The question is at which biaxial strain in the (0001) plane the minimum direct gap of W2TeSe2S (P3m1) comes to 0.71 eV, within 0.02 eV. It is settled by rev-vdW-DF2 calculations run in Quantum ESPRESSO 7.5. Runs are possible only at -0.8, 0, +0.8 and +1.6 %.

First run at 0 % gives 0.81 eV. That is too high, and one run does not show which way to go, so a second run is made at +0.8 %. It gives 0.71 eV. Close enough to 0.71 eV, and the search stops here.